## Finding the biaxial strain in the (001) plane that gives SnO2 (Pbcn) the wanted maximum zone-centre phonon frequency without LO shift

The question for SnO2 (Pbcn) is at which biaxial strain in the (001) plane its maximum zone-centre phonon frequency without LO shift reaches 691 cm⁻¹, within 2 cm⁻¹. I am answering it with PBEsol calculations in the unnamed code. My runs are restricted to 0, +0.8, +1.6 and +2.4 %.

At +0.8 % I get 702 cm⁻¹. This is too high. One run does not tell me which direction to go, so I made a second run at +2.4 %, which gives 680 cm⁻¹. Fitting a line to the last two runs puts the target at about +1.60 %, so I went to +1.6 % as the nearest setting. It gives 691 cm⁻¹. This is within the tolerance, so I stopped the search after three runs.